Calculations with PET-OMat-S+D3(BJ) in UPET are made for one candidate at a time to find which of 14 crystals of four elements has a volume per atom of 21.8 Å³ to within 0.9 Å³. The mean atomic mass is already known for all candidates and is listed as follows.

| candidate | structure | mean atomic mass (u) |
|---|---|---|
| Mg8TeSe3S4 | P3m1 | 42.95 |
| Rb2ScAgBr6 | Fm-3m | 80.32 |
| Al2In4As3P3 | Cm | 69.24 |
| MgZnH4O4 | C2/m | 15.77 |
| Zr2SiGeO8 | I-4 | 34.26 |
| AlInAsN3 | P2_1 | 43.12 |
| CdHgAsBr | R3m | 116.96 |
| YScGaN3 | Imm2 | 40.93 |
| AlGa4InSb6 | R3 | 95.94 |
| ZrPbBr2O2 | P4mm | 81.70 |
| SrLi2SiO4 | P3_121 | 24.20 |
| ZnInSiN3 | Cc | 41.72 |
| Y2ScInN4 | R3m | 49.20 |
| MgZn3Cd2O6 | Cm | 45.10 |

Earlier results for crystals of four elements show that those with a higher mean atomic mass mostly have a larger volume per atom. This guides the choice of candidates.

1. Run 1: MgZnH4O4, 8.1 Å³.
2. Since the result is below target, Al2In4As3P3 is chosen for its higher mean atomic mass of 69.24 u. It gives 25.0 Å³.
3. By a linear estimate the target corresponds to a mean atomic mass of about 59.12 u. The nearest remaining candidate, Y2ScInN4 (49.20 u), gives 13.1 Å³.

Status after three runs: no crystal found. The results and the search rule place the mean atomic mass of the wanted crystal between 49.20 u and 69.24 u, and no remaining candidate has a mean atomic mass there. Closest so far: Al2In4As3P3, with 25.0 Å³.